For HfSiC2 (R3m), the biaxial strain in the (0001) plane is adjusted until the in-plane stress comes to −9.1 GPa, within 0.8 GPa. The in-plane stress is calculated with r2SCAN in GPAW. Runs are available only at -2.4, -1.2, +1.2 and +2.4 %.

At −1.2 %, the first run gives −4.4 GPa. The last result was too high. The next setting was chosen on the side indicated by a known effect. That effect is that more stretching needs more tensile stress. With −2.4 %, the value is −9.2 GPa. No further runs are needed. The tolerance is met.